## A search among crystals of space group R-3m for a chosen mean nearest-neighbour distance

r2SCAN calculations in VASP 6.6.1, done one candidate at a time, are used to find which of 15 crystals of space group R-3m has a mean nearest-neighbour distance within 0.0400 Å of 2.0525 Å. The mean atomic mass of each candidate is already known and is listed below.

```
candidate	mean atomic mass (u)
Pd6GeBi	115.02
Ti2AlB6	20.84
Ni2PtSi4	60.69
Ba3Nb2O8	55.83
ZnPbTe2	131.94
LiYS2	39.99
Cu6Sb3As	82.15
AlAuS2	72.02
SrMgTe2	91.78
Al4NiRu	44.62
MgSn	71.51
YAgS2	65.22
Nb3Sb2	104.45
Rh3Pb2Te2	139.76
Cu2H3IO3	33.89
```

Among crystals of space group R-3m, a higher mean atomic mass has mostly gone with a larger mean nearest-neighbour distance in earlier results. This guides which candidate to try next. First, SrMgTe2 is calculated, with a result of 3.1028 Å. This is too high, so we move to a crystal with a lower mean atomic mass: Cu2H3IO3, with 33.89 u. It gives 1.3693 Å. From a straight line through the two most recent results, the target corresponds to a mean atomic mass of about 56.71 u. The closest remaining crystal is Ba3Nb2O8 (55.83 u), with a result of 2.0300 Å. That is within the tolerance, so the search ends with this crystal.